Using PBEsol in the unnamed code, we will search for the biaxial strain in the plane normal to [111] at which the shortest interatomic distance of Ge (diamond) comes to 2.416 Å, allowing a deviation of 0.002 Å. For this question, the allowed settings are -2.5, -2.08, -1.25, -0.83, -0.42, 0, +0.42, +0.83, +1.25, +1.67 and +2.5 %. A run at any other setting is not possible.

To begin, a run at -0.42 % yields 2.451 Å. So far the value is too high. Since stretching a crystal usually moves its atoms apart, the next setting should lie on the side this points to, so we try -2.5 %. It gives 2.417 Å. Here the result matches the target of 2.416 Å within the tolerance, and the search ends.